Finding a crystal with a chosen density of states near the Fermi level among crystals of space group P-62m

Using SIESTA with WC, we calculate the density of states near the Fermi level of one candidate at a time until one of the 11 crystals of space group P-62m comes within 0.02 states/eV per atom of 0.60 states/eV per atom. The following table gives the mean nearest-neighbour distance for each candidate, as obtained in earlier calculations.

```
candidate,mean nearest-neighbour distance (Å)
YInPt,2.86
Pd2Si,2.47
ZrNiSn,2.64
YGaPt,2.76
Ni2Si,2.34
Y3TiO6,2.05
La3TiO6,2.13
Sc3TiO6,1.95
Pt2Si,2.44
YMgPt,2.83
NbMnSi,2.45
```

The search is guided by a trend seen in earlier results for crystals of space group P-62m, where a larger mean nearest-neighbour distance mostly goes with a higher density of states near the Fermi level.

The search starts at Pd2Si, and the density of states near the Fermi level we obtain is 0.20 states/eV per atom. That is too low, so we turn to a crystal with a larger mean nearest-neighbour distance: YInPt, with 2.86 Å. It gives 0.67 states/eV per atom. Drawing a straight line through the two latest results, we expect the target at a mean nearest-neighbour distance of about 2.80 Å. We take YMgPt, at 2.83 Å, and obtain 0.76 states/eV per atom. This is a reminder that mean nearest-neighbour distance is only a guide. The result for YMgPt went the wrong way, and the search goes on. To bring the result down, we pick a crystal with a smaller mean nearest-neighbour distance, namely ZrNiSn at 2.64 Å. The calculation gives 0.60 states/eV per atom. This crystal meets the target of 0.60 states/eV per atom within the tolerance, so it is the one we were looking for. The search took four runs.